To find the biaxial strain in the (0001) plane that brings the volume per atom of GaIn3Te2Se2 (P3m1) to 32.1 Å³ (within 0.1 Å³), I ran a series of r2SCAN+D3(BJ) calculations in GPAW 26.7.0. Runs are only possible at 0, +0.8, +1.6 and +2.4 %, so I'll stick to those.

First I tried 0 %. That gives 31.2 Å³. The result so far is too low, and stretching a crystal usually gives it more volume. That points to +1.6 %, and the run there gave 31.8 Å³. The straight line through the last two results hits the target around +2.40 %. The closest setting is +2.4 %, and that gives 32.1 Å³. That falls inside the tolerance, and the search took three runs in total.